# Target mean nearest-neighbour distance for LuAlO3 (C2/m): search over pressure

The aim is to find the pressure at which the mean nearest-neighbour distance of LuAlO3 (C2/m) reaches 1.9399 Å, within 0.0010 Å. This is determined by calculations with PET-OMat-S+D3(BJ) in UPET. Runs can be performed at 0, 2, 4 and 6 GPa, and at no other setting.

The first run, at 0 GPa, gives 1.9482 Å.

It is known that pressure usually brings the atoms closer together. As the value was too high, the search moved to 2 GPa, and the result was 1.9405 Å.

The result agrees with the target of 1.9399 Å within the tolerance, so no further runs were made.